Using r2SCAN in VASP 6.6.1, we determined the biaxial strain in the (001) plane required for the minimum direct gap of MgO (rock salt) to equal 5.608 eV within 0.020 eV. Runs are available at -1.6, -0.8, 0, +0.8 and +1.6 % and at no other settings.

The first run was performed at 0 % and gave 5.729 eV. The result lies above the target. To establish the trend, a second point was calculated at −1.6 %, giving 5.920 eV. The last two results, joined by a straight line, point to about +1.01 %. A calculation at the nearest available setting, +0.8 %, gave 5.604 eV. The result is within the tolerance, and no further runs were needed. In total the search took three runs.